**Determination of the strain along [0001] under uniaxial stress that gives MgSiO3 (R-3) a specified band gap**

Calculations with HSE06@PBE in GPAW 26.7.0 are used to find the strain along [0001] under uniaxial stress at which the band gap of MgSiO3 (R-3) comes to 7.84 eV, to within 0.01 eV. The geometries were not optimized with the present method. They had been relaxed with PBEsol in advance. Calculations are available only at -2, -1, 0, +1 and +2 %.

A first calculation at 0 % yields 8.00 eV. Since the result exceeds the target and the direction of the dependence is not yet known, a further run follows at +2 %. The result there is 7.84 eV. This satisfies the tolerance. The search therefore ends, having required two runs in total.